Selecting from crystals that contain germanium by elastic constant C44

Among 10 crystals that contain germanium, one with an elastic constant C44 of 147.36 GPa is sought. The tolerance is 5.00 GPa. Candidates are calculated one after another with PET-OMAD-S+D3(BJ) in UPET.

Previous calculations provide the mean nearest-neighbour distance of all candidates. The table below lists them.

| candidate | mean nearest-neighbour distance (Å) |
|---|---|
| SiGe5N8 (I-4) | 1.7993 |
| GeSn3O8 (R-3) | 1.9656 |
| Rb2GeSnBr6 (P4/mmm) | 2.9396 |
| Zn2SiGeSb4 (I-4) | 2.5744 |
| Hf3Ge3N8 (P-6) | 1.8936 |
| ZnGeN2 (R3m) | 1.8629 |
| Si3GeO8 (R-3) | 1.8037 |
| Zr3Ge3N8 (P-6) | 1.8980 |
| Zn2SiGeAs4 (I-4) | 2.3740 |
| GeO2 (rutile) | 1.8786 |

For crystals that contain germanium, earlier results link mean nearest-neighbour distance and elastic constant C44. A higher value of one mostly comes with a lower value of the other. The choice of candidates follows this. Rb2GeSnBr6 is calculated first. It gives 5.99 GPa. This is below the target. The next crystal is Zn2SiGeAs4, whose mean nearest-neighbour distance of 2.3740 Å is smaller. It gives 53.99 GPa. The target is higher than this. A smaller mean nearest-neighbour distance is needed. GeO2, with 1.8786 Å, yields 150.74 GPa. This value is close enough to the target. No further crystal is checked.